Which of the crystals of four elements has the wanted mean nearest-neighbour distance

We search 16 crystals of four elements for a mean nearest-neighbour distance of 2.02 Å, allowing 0.03 Å. The candidates are calculated one after another with SevenNet-l3i5, using SevenNet 0.13.0.

Each candidate's mean atomic mass is already available, as the table shows.

| candidate | mean atomic mass (u) |
|---|---|
| Sr2ZrHfO6 (Fm-3m) | 54 |
| SiGeSn2O8 (P3) | 39 |
| AlGa2InO6 (P-3m1) | 38 |
| MnAl4Co2Ni (Pmmm) | 42 |
| MgZnCd3O5 (Cm) | 51 |
| BaSrHf2O6 (Amm2) | 68 |
| Mg4ZrTiO8 (C2/m) | 26 |
| Zr2TiSiO8 (I-4m2) | 32 |
| ScGa2InS6 (P-3m1) | 49 |
| La2TiNiO6 (Fm-3m) | 48 |
| CaZrCo4Si4 (C2/m) | 48 |
| MnCoNi3Pt3 (P4mm) | 109 |
| Sc2AlGa3N6 (P2/m) | 34 |
| LaAl2BiO6 (R32) | 50 |
| Mg2SnPI3 (P4/mmm) | 83 |
| AlWSeS3 (Amm2) | 64 |

For crystals of four elements, earlier results show that mean atomic mass and mean nearest-neighbour distance mostly rise together: a higher mean atomic mass usually means a larger mean nearest-neighbour distance. The choice follows from this.

For the first candidate, Mg2SnPI3, the calculation gives 2.93 Å.

Too high. A lower mean atomic mass should help, so the next candidate is Mg4ZrTiO8, with a mean atomic mass of 26 u. It gives 2.01 Å.

Since this result lies within the tolerance, this crystal is the one sought.